Finding the strain along [100] under uniaxial stress that gives Cu2ZnSnS4 (I-4) the wanted volume per atom

This page tracks a search: what strain along [100] under uniaxial stress brings the volume per atom of Cu2ZnSnS4 (I-4) to 20.60 Å³, to within 0.01 Å³? The calculations use PBE in VASP 6.6.1. We pick the answer from 0, +1.5, +3 and +4.5 %, because those are the only settings we can run.

Starting at 0 %, we obtain 20.45 Å³.

With the value too low, we turn to +3 %, because stretching a crystal usually gives it more volume. This run gives 20.60 Å³. We reach the target with +3 %, which gives 20.60 Å³.